This workflow looks for the share of Hg replaced by Zn that brings the band gap of HgS (zinc blende) to 0.58 eV, with a tolerance of 0.10 eV. The calculations use PBEsol in GPAW. The set of settings for which runs can be carried out is fixed to 0, 50, 75 and 100 %.

The search starts at 75 %, where the result is 1.27 eV.

The result lies above the target. With only one run, the direction is not yet known, so the next run is placed at 50 %. It gives 0.52 eV. With this result inside the tolerance, the workflow stops, having used two runs in total.